What we set out to find was the thickness of a film with (110) faces that brought the band gap of ZnS (zinc blende) to 2.417 eV within 0.030 eV, using LDA calculations in CP2K. We did not relax the structures in these runs. That had been done beforehand with PBEsol. Only the settings 3.8, 7.6, 11.4 and 15.1 Å are admissible for the calculations.

To begin with we ran at 15.1 Å, and the result was 2.182 eV. That first run, at the outermost setting, gave a value that was too low. Nothing lay past it, so we went the other way to 7.6 Å, and the result was 2.404 eV. That was within the tolerance, so we stopped there.